**Screening crystals of three elements for a target exciton binding energy**

This search examines 10 crystals of three elements for an exciton binding energy of 0.70 eV, with a tolerance of 0.05 eV. Each candidate is calculated individually with G0W0+BSE, using VASP. The calculations were performed on structures that had been relaxed with r2SCAN beforehand.

For each candidate, the energy of the first bright exciton is available from earlier calculations. The values are as follows.

```
candidate	first bright exciton (eV)
SrWO4 (I4_1/a)	5.66
CaTiO3 (R3c)	4.63
Ca2MgO3 (P-3m1)	6.34
HfSnS4 (I-4)	3.03
HfZnO3 (R-3)	5.55
CdTiO3 (R3c)	3.94
Li2ZrF6 (P-31m)	8.51
SrBi2O6 (P-31m)	2.66
MgTiO3 (R3c)	5.15
BaCN2 (R-3m)	4.95
```

Since earlier results for crystals of three elements show a larger exciton binding energy mostly where the energy of the first bright exciton is higher, the candidates are chosen with this in view.

The first calculation, for Li2ZrF6, gives 3.25 eV. This is too high, so a crystal with a lower energy of the first bright exciton is taken next. The choice is HfSnS4, with an energy of the first bright exciton of 3.03 eV, and it gives 0.42 eV. According to a linear estimate based on the last two results, the target corresponds to an energy of the first bright exciton of about 3.57 eV. CdTiO3, at 3.94 eV, is the closest candidate remaining and gives 0.47 eV. Since the result is too low, the search moves to a higher energy of the first bright exciton. The candidate BaCN2, whose energy of the first bright exciton is 4.95 eV, gives 1.45 eV. A linear estimate from the last two results places the target near an energy of the first bright exciton of 4.18 eV. The nearest remaining candidate is CaTiO3, with 4.63 eV, which yields 0.69 eV. This crystal therefore meets the target of 0.70 eV, and the search concludes after five runs.